The question here is at which biaxial strain in the (001) plane the density of MnFeCo3Ni3 (P-4m2) reaches 8.731 g/cm³, within 0.007 g/cm³. We answer it with SevenNet-0 calculations in SevenNet. Keep in mind that runs are possible only at -1, 0, +1 and +2 %, and at no other setting.

We begin at 0 %, which gives 8.786 g/cm³. The value so far is too high. We know that stretching a crystal usually lowers its density, so the next setting should be on the side this points to. That is +2 %, and it gives 8.709 g/cm³.

From the last two runs, a linear estimate says about +1.4 %. We go to +1 %, as close as we can get, and the result is 8.746 g/cm³. We end up with +1 % and +2 %, two neighbouring settings whose results bracket 8.731 g/cm³ without either falling within the tolerance. The closer one is +1 %, at 8.746 g/cm³. A straight line between them crosses the target at about +1.4 %.

Here are all the runs described above, in the order they were made.

```
strain (%)  density (g/cm³)
0                     8.786
2                     8.709
1                     8.746
```